Question: at which biaxial strain in the (010) plane does the volume per atom of LiFePd2O4 (C2/m) reach 10.942 Å³, within 0.020 Å³? Answered with PBE calculations in VASP. Only the settings 0, +1, +2 and +3 % are open for runs.

Initial setting 0 % gives 10.652 Å³.

The last result is too low, and stretching a crystal usually gives it more volume. The next run therefore uses +2 % and gives 10.942 Å³. This is within the tolerance, so the search ends.